## Which biaxial strain in the (001) plane brings Sr3Ti2O7 (I4/mmm) to the target mean nearest-neighbour distance?

Here we search for the biaxial strain in the (001) plane at which the mean nearest-neighbour distance of Sr3Ti2O7 (I4/mmm) equals 2.1010 Å to within 0.0004 Å, using PET-OMAD-S in UPET. We can only run the calculation at -2, -1, 0, +1 and +2 %.

To begin with, we calculate at -2 % and get 2.0848 Å. The value so far is too low. Since stretching a crystal usually moves its atoms apart, the next setting to try is -1 %, which gave 2.0920 Å.

The linear estimate from the last two runs is about +0.2 %. The nearest setting we can use is 0 %, and it gives 2.0995 Å. The last step went the right way but not far enough, so we go further, to +1 %. That gives 2.1008 Å. This is close enough to the target of 2.1010 Å, and the search ends after four runs.

The table below lists every run from this section in the order it was carried out.

| strain (%) | mean nearest-neighbour distance (Å) |
|---|---|
| -2 | 2.0848 |
| -1 | 2.0920 |
| 0 | 2.0995 |
| 1 | 2.1008 |